The question is which of 10 crystals of three elements reaches an elastic constant C13 of 54 GPa, within 3 GPa. We answer it by calculating one candidate after the other with PET-OMat-S in UPET.

The volume per atom of each candidate is known from earlier calculations and is listed below.

| candidate | structure | volume per atom (Å³) |
|---|---|---|
| LaNiAg | P-6m2 | 22.44 |
| V3In3N8 | P-6 | 15.17 |
| WMo3N4 | P-3m1 | 10.13 |
| NaInTe2 | R-3m | 31.26 |
| Ni2RuSi6 | P-3m1 | 13.97 |
| Ta6Si2B | P-62m | 15.52 |
| MgV2C2 | P4mm | 14.34 |
| MnPtO3 | R3c | 11.51 |
| Cu2SnSb | P-6m2 | 19.48 |
| Al5NiRu | R3m | 14.69 |

Among crystals of three elements, a larger volume per atom has mostly gone together with a lower elastic constant C13 in earlier results, and this guides our choice.

The search opens with Ta6Si2B. Its elastic constant C13 is 135 GPa.

The value lies above the target. Moving to a larger volume per atom, we calculate LaNiAg, whose volume per atom is 22.44 Å³, and get 50 GPa.

The result is below the target. We therefore try Cu2SnSb, with a smaller volume per atom of 19.48 Å³, and obtain 56 GPa.

At 56 GPa, Cu2SnSb meets the target of 54 GPa. This ends the search after three runs.